What biaxial strain in the (0001) plane gives Si3N4 (P31c) a volume per atom of 11.06 Å³, within 0.02 Å³? PBEsol calculations in GPAW 26.7.0 provide the answer. The choice is limited to 0, +1, +2 and +3 %, since runs are possible only there.

The first result, at 0 %, is 10.62 Å³. +2 % comes next and gives 10.91 Å³. It was chosen because the value so far is too low and stretching a crystal usually gives it more volume. By a straight line through the last two points the target lies at about +3.0 %. The run at +3 %, nearest to it, gives 11.07 Å³. That lies close enough to the target of 11.06 Å³, and the search stops here.